We have 11 crystals of space group I4/mmm. We want one whose density is 16.249 g/cm³, give or take 0.500 g/cm³. Candidates are calculated one by one with AM05 in VASP.

The mean atomic mass of each candidate is known in advance. Here it is.

| candidate | mean atomic mass (u) |
|---|---|
| Mo4N3 | 61 |
| AgAu2 | 167 |
| SrAg2Ge2 | 90 |
| CuAuSn | 126 |
| CoPt2Si6 | 69 |
| Au2Sn | 171 |
| Ba2GeO4 | 59 |
| VAl3 | 33 |
| NiSi2 | 38 |
| Li2YB2C | 23 |
| K2MgH4 | 15 |

We use a rule from earlier results for crystals of space group I4/mmm. A higher mean atomic mass usually comes with a higher density. This guides the choice.

1. Start with CoPt2Si6. The calculated density is 7.827 g/cm³.
2. A higher mean atomic mass should bring the value up. So we try AgAu2, at 167 u. The result is 16.422 g/cm³.

This is the crystal we were looking for.